Using SIESTA with LDA, we search for the strain along [0001] under uniaxial stress at which YAl3O6 (R3) reaches a minimum direct gap of 5.12 eV, within 0.02 eV. Calculations are available only at the following settings: -3.6, -2.4, -1.2 and 0 %.

A first run at -2.4 % yields 4.99 eV.

Too low, then. One result alone does not show the direction, so the next run is at -1.2 %. The result is 5.11 eV.

With 5.11 eV at -1.2 %, the target of 5.12 eV is reached, after two runs in all.